Crystals of space group P3m1 that contain sulfur: selection by band gap

Target: a band gap of 0.401 eV, within 0.020 eV. Candidates: 9 crystals of space group P3m1 that contain sulfur. Each is calculated in turn with LDA, using GPAW. All calculations use structures relaxed earlier with rVV10.

Already known for every candidate is its mean atomic mass:

| candidate | mean atomic mass (u) |
|---|---|
| ScGeSnSbSe2S3 | 68.0 |
| HfTeS | 112.7 |
| In3GeSbS7 | 63.6 |
| NbWTe2S2 | 99.3 |
| Pt4SeS3O4 | 85.0 |
| W2Sn2TeSeS6 | 83.7 |
| GeBi3SbS7 | 87.1 |
| Sc3GeSbS7 | 46.1 |
| ReMoTe3S | 116.2 |

Earlier results for crystals of space group P3m1 that contain sulfur show that those with a higher mean atomic mass mostly have a smaller band gap. This guides the choice.

Starting with ScGeSnSbSe2S3, the calculation gives 0.569 eV. Too high, so next a crystal with a higher mean atomic mass: Pt4SeS3O4, at 85.0 u. It gives 0.397 eV. That is the crystal we were looking for, found after two runs.